**Search over biaxial strain in the (0001) plane for a target density in BaLiAs (P-6m2)**

Calculations with PBE in VASP determine at which biaxial strain in the (0001) plane the density of BaLiAs (P-6m2) comes to 4.22 g/cm³ within 0.02 g/cm³. The available settings are limited to -2.4, -1.2, 0, +1.2 and +2.4 %.

A first run at 0 % gives a value of 4.39 g/cm³.

The current value is too high. Since stretching a crystal usually lowers its density, the next run uses +2.4 % and gives 4.22 g/cm³.

This value is within the tolerance, which ends the search.